Finding the share of Sb replaced by As that gives Al2Ga2InSb5 (Cm) a chosen density

The aim here is to find the share of Sb replaced by As at which Al2Ga2InSb5 (Cm) has a density of 4.74 g/cm³, within 0.02 g/cm³. The density was calculated with PBE in GPAW 26.7.0. The setting can take only the values 0, 20, 60, 80 and 100 %, and no other values were available for the calculations.

At 100 %, the first calculation yields 4.57 g/cm³.

Because the first run was made at an extreme setting and its value came out too low, the search can move in one direction only. With 60 %, the result is 4.74 g/cm³.

The result falls within the tolerance, which completes the search after two runs.